Search over biaxial strain in its plane for the target film height of NbMoS4 (single layer)

This search looks for the biaxial strain in its plane at which the film height of NbMoS4 (single layer) comes to 3.08 Å, within 0.01 Å, using PBE in GPAW. We can run calculations only at -2, -1, 0, +1 and +2 %.

At −1 %, the first calculation yields 3.15 Å. The value lies above the target. A single run gives no direction, so we try −2 % next and obtain 3.17 Å. The last two runs, joined by a straight line, point to roughly +2.5 %. At +2 %, the nearest available setting, the result is 3.08 Å. This value falls within the tolerance, and the search concludes.